## Selecting among point defects in crystals that contain gallium by maximum gap near the Fermi level

The goal is a maximum gap near the Fermi level of 1.4 eV, within 0.1 eV, and the candidates are 11 point defects in crystals that contain gallium. Calculations with LDA in CP2K are done for one candidate at a time.

Earlier calculations give the distance to the site's neighbours of each candidate, as listed below.

| candidate | crystal structure | defect | mean distance to neighbours (Å) |
|---|---|---|---|
| GaAlN2 | P3m1 | 12.5% Sn | 2.0783 |
| Ga2In3P5 | I-4m2 | 10% Te | 2.7442 |
| AlGa4Sb5 | Cm | Si-doped, cell of 30 atoms | 2.4066 |
| Ga3In2P5 | Imm2 | As-doped, cell of 30 atoms | 2.4381 |
| Ga3As2P | Pmm2 | S-doped, cell of 24 atoms | 2.4417 |
| GaIn3Te2Se2 | P3m1 | 12.5% I | 2.9414 |
| ZnGa2O4 | spinel | Co-doped, cell of 28 atoms | 1.9088 |
| GaP | zinc blende | 6.25% Bi | 2.5900 |
| GaBO3 | R-3c | 16.7% N | 1.4447 |
| GaIn3Se2S2 | P3m1 | Te-doped, cell of 32 atoms | 2.7527 |
| Al2Ga2AsP3 | Amm2 | 12.5% Cd | 2.5051 |

For point defects in crystals that contain gallium, earlier results indicate that the maximum gap near the Fermi level is mostly smaller where the distance to the site's neighbours is larger. The choice of candidates follows this trend.

The search begins with Te-doped GaIn3Se2S2. Its maximum gap near the Fermi level is 0.4 eV. That is too low. A candidate with a smaller distance to the site's neighbours is needed, so Si-doped AlGa4Sb5 (2.4066 Å) comes next and gives 0.5 eV. Since the value is too low, the next choice is Co-doped ZnGa2O4, with a smaller distance to the site's neighbours of 1.9088 Å. The result is 1.3 eV. This crystal meets the requirement, and the search ends here.